The target is a lattice parameter c of 5.5742 Å, with a tolerance of 0.0700 Å, and the candidates are 10 crystals of space group Cmm2 that contain germanium. Their lattice parameter c is calculated one by one with PBEsol in GPAW. The table below lists the candidates together with their mean atomic mass, which is already known.

| candidate | mean atomic mass (u) |
|---|---|
| SiGeSn2O8 | 38.8 |
| Si5GeSn2 | 56.3 |
| Si5Ge3 | 44.8 |
| Hf2GeSnO8 | 56.4 |
| Si2GeSnO8 | 31.3 |
| SiGe7 | 67.1 |
| Si4GeSn3 | 67.6 |
| Si3Ge2SnC2 | 46.5 |
| SiGeSn2Se8 | 80.8 |
| SiGeSn2S8 | 49.6 |

For crystals of space group Cmm2 that contain germanium, it is known from earlier results that the mean atomic mass and the lattice parameter c mostly rise together: those with a higher mean atomic mass tend to have a larger lattice parameter c. This served as a guide in choosing.

The search begins with SiGeSn2Se8, for which the calculation gives 7.7022 Å. As this is above the target, the next candidate is Si5Ge3, whose mean atomic mass of 44.8 u is lower. Its calculation yields 5.5255 Å. This crystal is therefore the one that was sought, found after two runs.